Using PBE in VASP, we determine at which share of Te replaced by Se the volume per atom of GeTe (R3m) comes to 27.776 Å³, within 0.200 Å³. For this question, results exist at 0, 25, 50, 75 and 100 % only.

The first run, at 75 %, gives 25.059 Å³. That lies too low. To learn which way the value moves, a second run is made at 50 %. It gives 26.221 Å³. Drawing a straight line through the last two points gives about 17 % for the target. The nearest setting we can use is 25 %. It gives 27.205 Å³. The last two results, joined by a straight line, reach the target at about 10 %. Taking the nearest available setting, 0 %, gives 28.094 Å³. For this case no setting is good enough. The target of 27.776 Å³ lies between the results for 0 % and 25 %, neighbours in the list of settings, and both miss it by more than the tolerance. 0 % comes closest, at 28.094 Å³, and a straight line through the two results meets the target at about 9 %.